Goal: a maximum zone-centre phonon frequency without LO shift of 904 cm⁻¹ for CaTi2GeO6 (Fm-3m), within 3 cm⁻¹, by choosing the pressure. Method: PBEsol, run in VASP 6.6.1. Only the settings 0, 3, 6 and 9 GPa are open to us.

First run: at 0 GPa, the result is 884 cm⁻¹. The search starts at the edge of the range of settings. That first value is already too low. So every remaining candidate lies on one side. Next comes 6 GPa. The result is 923 cm⁻¹.

A straight line through the last two runs reaches the target at about 3.1 GPa. The nearest available setting is 3 GPa. It gives 904 cm⁻¹. This meets the target within the tolerance. The search took three runs.